### Screening minimum direct gaps of crystals that contain tellurium

Which of 12 crystals that contain tellurium has a minimum direct gap of 1.048 eV, within 0.050 eV? Candidates are calculated one at a time with rev-vdW-DF2 in VASP.

Earlier calculations already give the volume per atom of every candidate, listed below.

```
candidate    structure  volume per atom (Å³)
WTeSe              R3m                 23.03
Ge2Pb2TeSe3         Pm                 28.63
WMoTe4            Pmmn                 25.42
MoTeS           P6_3mc                 21.12
W3MoTe2Se6          Pm                 21.89
SnBiSbTe4         C2/m                 33.37
Mo4Te7Se            Cm                 24.77
Pb3Te2Se         P-3m1                 32.73
Mo4TeSe7            Cm                 21.13
IrTe6Cl3          R-3c                 29.21
BiSbTeSe2         P2/m                 29.87
Bi3SbTe6            Pm                 34.36
```

Guiding the choice: in earlier results for crystals that contain tellurium, those with a larger volume per atom mostly had a smaller minimum direct gap. First candidate: Pb3Te2Se, with a minimum direct gap of 0.632 eV. Below target, so the next pick is Ge2Pb2TeSe3, whose volume per atom, 28.63 Å³, is smaller. Result: 0.580 eV. The result for Ge2Pb2TeSe3 moved away from the target, against the rule of thumb, so volume per atom is not all that counts. The search goes on. With the value too low, W3MoTe2Se6 comes next for its smaller volume per atom of 21.89 Å³, and it gives 1.001 eV. That matches the target within tolerance, and the search ends with this crystal.